I wanted to find, among 11 crystals of space group I-4 that contain oxygen, one with an elastic constant C11 of 70.32 GPa give or take 10.00 GPa. Each candidate was calculated in turn with SevenNet-l3i5 in SevenNet 0.13.0. I collected the formation energy of the candidates from earlier calculations in this table:

\begin{tabular}{lr}
\hline
candidate & formation energy (eV/atom) \\
\hline
ZrHfNbAlO8 & -3.0507 \\
Zr2SiGeO8 & -2.7540 \\
ZrHfSiGeO8 & -2.8000 \\
Mg4NbInO8 & -2.3489 \\
GeCO4 & -1.2765 \\
LaScTaNbO8 & -3.0605 \\
Sc2CdO4 & -2.5893 \\
NaCuRe2O8 & -1.4702 \\
YMg4NbO8 & -2.6418 \\
YNbGe2O8 & -2.2819 \\
Mg4ScNbO8 & -2.6930 \\
\hline
\end{tabular}

For crystals of space group I-4 that contain oxygen, earlier results show that those with a higher formation energy mostly have a lower elastic constant C11, so I used that to guide the choice. First I calculated YMg4NbO8 and got 105.41 GPa. Since the value is too high, the next choice is Sc2CdO4, whose formation energy is higher at -2.5893 eV/atom. The result is 75.35 GPa. That matches 70.32 GPa, so this is the crystal I was after, found in two runs.